Calculations with GFN1-xTB in tblite 0.8.0 are used to find the biaxial strain in the (0001) plane for which GaIn2P3 (P3m1) attains a volume per atom of 25.533 Å³, to within 0.050 Å³. The settings considered here are restricted to -1, 0, +1 and +2 %.

An initial run is made at 0 % and results in 24.873 Å³.
It is known that stretching a crystal usually gives it more volume. With the current value too low, the calculation was therefore repeated at +2 %, which yielded 25.519 Å³.
With this value, the target of 25.533 Å³ is met within the tolerance, so the search was ended after two runs.